The share of Al replaced by Ga giving a density of 6.010 g/cm³ ± 0.030 g/cm³ for AlCdBiTe (R3m) is sought. Runs are made with PBEsol in the unnamed code. Runs are possible only at the following settings: 0, 33.3, 66.7 and 100 %.

A first run at 100 % gives 6.546 g/cm³. The first run was made at an end of the available range and gave a value that was too high, so only settings on one side remain. 33.3 % was run next and gave 6.178 g/cm³.

By a straight line through the two latest results, the target lies at about 3 %. The run at 0 %, nearest to it, gives 5.997 g/cm³. This is within the tolerance, and the search ends.